This section looks for a crystal among 9 crystals of three elements whose band gap is 6.535 eV, within 0.200 eV. Candidates are calculated one after another with HSE06 in VASP.

The table below lists the formation energy of each candidate, taken from earlier calculations.

```
candidate     structure  formation energy (eV/atom)
CaHfN2         I4_1/amd                      -1.589
NaBeSb         P6_3/mmc                      -0.261
Ga2GeS            I-42d                      -0.352
ZrSiO4            F-43m                      -3.195
GaHO2              Pnma                      -1.660
YVO4             I4_1/a                      -3.163
Mg5TeSe4           I4/m                      -1.295
MgInSb     half-Heusler                       0.096
MgSiO3             Cmcm                      -2.728
```

The choice of candidates follows a pattern seen in earlier results for crystals of three elements: a higher formation energy mostly comes with a smaller band gap.

The first candidate is Mg5TeSe4, and its band gap comes out as 2.245 eV.

With the result too low, ZrSiO4 follows, having a lower formation energy of -3.195 eV/atom. It gives 6.407 eV.

This crystal is the one that was looked for, found after two runs.